### Which of the films with (110) faces has the wanted ionisation energy?

Out of 14 films with (110) faces, which one has an ionisation energy of 5.336 eV (within 0.100 eV)? To find out, we calculated the ionisation energy for the candidates one after the other, using PBEsol in Quantum ESPRESSO. For each candidate, the band gap is known from previous calculations:

```
candidate       crystal structure                     film  band gap (eV)
Sc4AlN5(110)               I4/mmm                    4.4 Å            0.7
Zr3W2O10(110)                   –    7 Å, W at the surface            0.3
In2SbAs(110)                    –   9 Å, Sb at the surface            0.6
ZnCdTe2(110)                I-42d                    4.4 Å            2.2
Cs2SiF6(110)                Fm-3m                    9.4 Å            6.5
Cs5Br2Cl3(110)                  –  14 Å, Br at the surface            4.1
CaCl2(110)               fluorite                   11.7 Å            4.4
ZnBeO2(110)                 I-42d                    6.0 Å            2.7
KTi2AlO6(110)                Amm2                    6.4 Å            0.6
NaCl(110)               rock salt                   21.8 Å            4.4
InAs(110)                       –  13 Å, As at the surface            0.5
CsBrF(110)                 I4/mmm                   12.1 Å            2.6
AlSb(110)             zinc blende                    8.7 Å            0.7
VCrO4(110)                   Cmcm                    9.2 Å            0.2
```

Among films with (110) faces, earlier results show that a higher ionisation energy is mostly found where the band gap is larger. This guided our choice.

The first candidate is InAs(110), and its ionisation energy comes out as 4.846 eV. This is lower than we want, so we went to AlSb(110), whose band gap of 0.7 eV is larger. We get 4.896 eV. The value is below the target, so we picked ZnCdTe2(110), which has a larger band gap (2.2 eV). Its result is 5.382 eV. That is close enough, so this is the one.